Goal: a volume per atom of 23.78 Å³ (tolerance 0.10 Å³) for KLiSe (P4/nmm), by adjusting the share of Se replaced by S. Method: PET-OMAD-S in UPET. The available settings are limited to 0, 25, 50, 75 and 100 %, and I have no runs at any other value.

The first run, at 75 %, gave 21.69 Å³. The value is below the target. To find the direction, I tried 50 %, which gave 22.41 Å³. The linear estimate from the two latest runs is 2 %. Taking the nearest setting, 0 %, I obtained 23.77 Å³. The result lies within the tolerance of the target, so no further runs are needed.

The table below lists all runs described above in the order in which I made them.

| share replaced (%) | volume per atom (Å³) |
|---|---|
| 75 | 21.69 |
| 50 | 22.41 |
| 0 | 23.77 |